Out of 14 crystals of space group P4/nmm, one with an effective hole mass of 0.66 mₑ is sought, within 0.05 mₑ. Each candidate is calculated in turn with PBEsol in VASP. The table below gives the band gap of every candidate, taken from earlier calculations.

| candidate | band gap (eV) |
|---|---|
| LaMgScO4 | 2.129 |
| BaLiTeF | 2.550 |
| SrZnAsF | 0.675 |
| CsMnSb | 0.597 |
| BaCuSF | 1.504 |
| CaLiSb | 0.704 |
| CsRbMnHgF6 | 1.407 |
| NaLiTe | 2.293 |
| HfPbN2 | 0.610 |
| RbLiSe | 2.374 |
| Li2TiGeO5 | 3.586 |
| SrCdAsF | 0.938 |
| Li2ZrSiO5 | 4.739 |
| SrLi2TaNbO7 | 1.577 |

Previous results for crystals of space group P4/nmm suggest a link: a larger band gap mostly comes with a larger effective hole mass. The choice of candidates follows this.

1. For a start, HfPbN2 is taken. Its effective hole mass is 0.23 mₑ.
2. That is too low, so the next candidate has a larger band gap: SrLi2TaNbO7, with 1.577 eV. It gives 1.56 mₑ.
3. Joining the last two results by a straight line suggests a band gap of about 0.923 eV. SrCdAsF, at 0.938 eV, is the nearest remaining candidate and gives 0.30 mₑ.
4. A linear estimate through the last two points gives a band gap of about 1.121 eV. The nearest candidate still untried is CsRbMnHgF6, at 1.407 eV, and it gives 0.65 mₑ.

This crystal is the one that was looked for, and the search ends after four runs.